Which of these 13 crystals that contain aluminium has a minimum direct gap of 1.314 eV, within 0.100 eV? We calculate the minimum direct gap one candidate at a time with PBE0 in PySCF. The atoms sit where a prior r2SCAN relaxation put them. Here is the mean atomic mass of every candidate, which we know beforehand.

| candidate | mean atomic mass (u) |
|---|---|
| ScAl2InN4 (P2/m) | 34 |
| AlGaCu2O4 (P-3m1) | 36 |
| AlIn3Sb2P2 (Amm2) | 85 |
| Al2GaSb3 (I-4m2) | 81 |
| AlGaInN3 (P3m1) | 42 |
| Al2GaP2N (P3m1) | 33 |
| Ga3AlN4 (P3m1) | 37 |
| AlIn3P4 (P-43m) | 62 |
| AlP (zinc blende) | 29 |
| Ga3AlAs4 (P3m1) | 67 |
| Al2GaAs3 (P3m1) | 58 |
| Al2GaInSbAsP2 (Cm) | 62 |
| Al2SbAs (R3m) | 63 |

Among crystals that contain aluminium, a higher mean atomic mass has mostly gone with a smaller minimum direct gap in earlier results. That guides which candidate we try.

The first candidate is Ga3AlAs4, and its minimum direct gap comes out as 2.018 eV.

That is too high, so the next pick has a higher mean atomic mass: Al2GaSb3, at 81 u. It gives 1.904 eV.

Since that is too high, we choose AlIn3Sb2P2, with a higher mean atomic mass of 85 u, and obtain 1.307 eV.

So this crystal is the one we were looking for.